### A target minimum direct gap among crystals that contain magnesium

This search goes through 11 crystals that contain magnesium to find a minimum direct gap of 6.68 eV, within 0.20 eV. One candidate is calculated at a time, using GLLB-SC in GPAW. The structures come from an earlier relaxation with PBEsol.

The known mean atomic masses of the candidates are listed below.

<table>
<tr><th>candidate</th><th>mean atomic mass (u)</th></tr>
<tr><td>MgSnPbBr6 (P312)</td><td>92.18</td></tr>
<tr><td>MgZnAl3GaO8 (R3m)</td><td>26.31</td></tr>
<tr><td>SrMgSe2 (R-3m)</td><td>67.47</td></tr>
<tr><td>MgCdTe2 (R3m)</td><td>97.98</td></tr>
<tr><td>Mg2SnF6 (P-62m)</td><td>31.26</td></tr>
<tr><td>MgSiP2 (Pna2_1)</td><td>28.58</td></tr>
<tr><td>MgZn2CdSe4 (Cm)</td><td>72.92</td></tr>
<tr><td>Mg3CdS4 (P-43m)</td><td>39.20</td></tr>
<tr><td>MgCdTe2 (P3m1)</td><td>97.98</td></tr>
<tr><td>MgSnO3 (R-3)</td><td>38.20</td></tr>
<tr><td>MgZnSeS (Pmm2)</td><td>50.18</td></tr>
</table>

Among crystals that contain magnesium, a higher mean atomic mass mostly goes with a smaller minimum direct gap, according to earlier results. The search uses this as a guide.

The first calculation, for Mg3CdS4, gives 4.90 eV. That is too low, so the next candidate has a lower mean atomic mass: MgZnAl3GaO8, with 26.31 u. It gives 6.69 eV. The result meets the target value 6.68 eV. This crystal is the one sought, found after two runs.